We ask at which biaxial strain in the (100) plane the volume per atom of ZrTiSn2Te8 (P2/m) reaches 29.708 Å³, within 0.060 Å³, and answer with PBE+D3(BJ) calculations in VASP. Here the calculation accepts only a few settings, namely -0.8, 0, +0.8 and +1.6 %.

The first run, at 0 %, gives 29.549 Å³. The value so far is too low. Since stretching a crystal usually gives it more volume, we move to +1.6 %, which gives 30.165 Å³. The runs at 0 % and +1.6 % lie on either side of the target. We therefore calculate at +0.8 % and find 29.860 Å³. The search ends without a match. Between the neighbouring settings 0 % and +0.8 % the result crosses 29.708 Å³, yet both miss the tolerance. +0.8 % gives the nearest value, 29.860 Å³, and the crossing lies at about +0.41 % by linear interpolation.